**Finding the biaxial strain in the (0001) plane that gives Co2Ni3Cu2 (R3m) the wanted density of states near the Fermi level**

I want to find the biaxial strain in the (0001) plane at which Co2Ni3Cu2 (R3m) has a density of states near the Fermi level of 1.015 states/eV per atom, to within 0.004 states/eV per atom. The runs use PBE in VASP 6.6.1. Runs are possible only at the following settings: -3, -2, -1 and 0 %.

Starting at 0 %, the calculation gives 1.045 states/eV per atom.

The value from the first run, taken at an end of the range, was too high. The settings left to try all lie on the same side of it. Of these, -2 % is next, with a result of 0.984 states/eV per atom.

A straight line through the last two runs reaches the target at about -1.0 %. The nearest available setting is -1 %, which gives 1.014 states/eV per atom.

This lies within the tolerance of the target, so the search ends here.